From a set of 9 crystals of the Cu3Au type, a crystal with a Fermi velocity of 8.12 ×10⁵ m/s (tolerance 0.30 ×10⁵ m/s) is sought. The calculations are carried out with SCAN in GPAW 26.7.0, for one candidate at a time.

For each candidate, the mean nearest-neighbour distance is available from earlier work and appears in the table below.

```
candidate  mean nearest-neighbour distance (Å)
LuGa3                                     2.93
LiGa3                                     2.83
Mg3In                                     3.15
YGa3                                      2.99
HfIr3                                     2.76
InAg3                                     2.95
AlCo3                                     2.53
LiAu3                                     2.83
LiPt3                                     2.69
```

In earlier results for crystals of the Cu3Au type, those with a larger mean nearest-neighbour distance have, for the most part, a higher Fermi velocity. The selection of candidates takes this into account.

The search begins with LiPt3, for which the calculated Fermi velocity is 6.38 ×10⁵ m/s. This lies below the target. With its larger mean nearest-neighbour distance of 2.76 Å, HfIr3 is calculated next and gives 5.12 ×10⁵ m/s. The result for HfIr3 runs against the expected trend, moving away from the target. The mean nearest-neighbour distance therefore offers only partial guidance, and the search continues. With the value too low, LuGa3 is chosen next for its larger mean nearest-neighbour distance of 2.93 Å. The calculation returns 8.32 ×10⁵ m/s. With this result inside the tolerance, the crystal sought has been found after three runs.